This section describes a search among 10 crystals of space group P2/m for a formation energy of -0.59 eV/atom, allowing 0.07 eV/atom. Candidates are calculated one at a time with PET-OMAD-S in UPET. The following table gives the mean nearest-neighbour distance for each candidate. All values come from earlier calculations.

```
candidate    mean nearest-neighbour distance (Å)
TaAsP                                     2.5156
Al6Cu2Ag                                  2.5135
Si5Pb                                     2.4019
ScInN2                                    2.2539
ScAlN2                                    2.1026
ScGaN2                                    2.1323
Y2ScAlN4                                  2.2428
Y2AlInN4                                  2.2441
CuAu3Sn2Sb2                               2.7346
TaWMo2                                    2.7277
```

Earlier results for crystals of space group P2/m show that those with a larger mean nearest-neighbour distance mostly have a higher formation energy. We use this to guide the choice among the candidates.

Starting with TaWMo2, we obtain a formation energy of -0.07 eV/atom. The result lies above the target, and we therefore turn to a crystal with a smaller mean nearest-neighbour distance: TaAsP, whose mean nearest-neighbour distance is 2.5156 Å. It gives -0.62 eV/atom. This is close enough to the target of -0.59 eV/atom, so this is the crystal we set out to find.